The aim is to locate the pressure for which Nb2VSi5Ge (I4mm) has a mean nearest-neighbour distance of 2.600 Å, accurate to 0.002 Å, and Quantum ESPRESSO 7.5 calculations at the PBE level serve this purpose. It should be kept in mind that the available settings are limited to 0, 3, 6 and 9 GPa.

The first run, at 0 GPa, gives 2.641 Å.
The result so far was too high, and since pressure usually brings the atoms closer together, the next run used 6 GPa, which gave 2.612 Å.
On a linear estimate the target lies at about 8.5 GPa, and at 9 GPa, the nearest setting available, one obtains 2.600 Å.
This lies within the tolerance, and the search ended there.

All of the runs mentioned in this section appear in the table below, listed in the order they were performed.

```
pressure (GPa)	mean nearest-neighbour distance (Å)
0	2.641
6	2.612
9	2.600
```